Among 10 crystals of space group Fm-3m that contain oxygen, one with a density of 7.54 g/cm³ is sought. The tolerance is 0.08 g/cm³. Candidates are calculated one after another with MACE-MPA-0 in MACE 0.3.16. The mean atomic mass is known for all candidates. The table lists it.

| candidate | mean atomic mass (u) |
|---|---|
| La2ZrCoO6 | 52.40 |
| SrCa2IrO6 | 45.60 |
| Sr2SiGeO6 | 37.19 |
| K2NbSbO6 | 38.89 |
| Sr2HfGeO6 | 52.24 |
| YScAl2O6 | 28.38 |
| Sr2TiGeO6 | 39.17 |
| Sr2CuTeO6 | 46.24 |
| SrSn2PbO6 | 62.82 |
| Sr2ZrGeO6 | 43.51 |

Among crystals of space group Fm-3m that contain oxygen, a higher mean atomic mass mostly goes with a higher density. The search uses this to pick candidates.

The first run is for Sr2SiGeO6. It gives 5.76 g/cm³.

The result is too low. So the search turns to a higher mean atomic mass. The choice is La2ZrCoO6, at 52.40 u. Its result is 6.55 g/cm³.

The value is below the target. The next candidate should have a higher mean atomic mass. SrSn2PbO6 has 62.82 u, and it gives 7.50 g/cm³.

This is within the tolerance. This crystal is the one sought.